The aim is to determine at which share of B replaced by Al the band gap of BN (single layer) reaches 2.96 eV, within 0.01 eV. This is addressed with calculations at the PBEsol level in GPAW. Calculations are available only at 0, 25, 50, 75 and 100 %.

The first run, at 75 %, gives 2.98 eV. Since the result exceeds the target and the direction of the dependence is not yet known, a further run follows at 50 %. The result there is 3.34 eV. The change went in the wrong direction, so the search turns to the opposite side. At 100 % the value is 2.96 eV. The value is thus close enough to the target of 2.96 eV, and the search concludes.

For reference, all runs are collected in the table below in chronological order.

| share replaced (%) | band gap (eV) |
|---|---|
| 75 | 2.98 |
| 50 | 3.34 |
| 100 | 2.96 |